Finding the biaxial strain in the (0001) plane that gives HfTi3C3N (R3m) a desired mean nearest-neighbour distance

Using tblite with GFN1-xTB, we looked for the biaxial strain in the (0001) plane at which HfTi3C3N (R3m) attains a mean nearest-neighbour distance of 2.110 Å, accepting results within 0.001 Å. Runs are available at -1.5, -1, -0.5 and 0 % and at no other settings.

The first run, at 0 %, gives 2.118 Å. The value so far is too high. Since stretching a crystal usually moves its atoms apart, the next run moved to -0.5 %, which gave 2.114 Å. Following a straight line through the two most recent runs, we expect the target around -1.00 %. At -1 %, the nearest available setting, we obtain 2.110 Å. That result lies within the tolerance, and no further runs were needed. The search took three runs in total.